In this part I wanted to find out at which strain along [0001] under uniaxial stress the density of ZrCdSeC (P3m1) reaches 5.458 g/cm³, within 0.007 g/cm³. To answer this I ran calculations with PBE+D2 in Quantum ESPRESSO. The settings available to me were -2, -1, 0, +1 and +2 %, and no others.

I began with a run at 0 %, which gave 5.535 g/cm³.
The value so far was too high. Since stretching a crystal usually lowers its density, I moved to +1 %, which gave 5.502 g/cm³.
From a linear estimate based on the last two runs, the target should be at about +2.3 %. I ran the closest available setting, +2 %, and got 5.462 g/cm³.
Because this result is within the tolerance of the target, I did not need any further runs.

I have collected every run in the following table, keeping the order in which they were done.

| strain (%) | density (g/cm³) |
|---|---|
| 0 | 5.535 |
| 1 | 5.502 |
| 2 | 5.462 |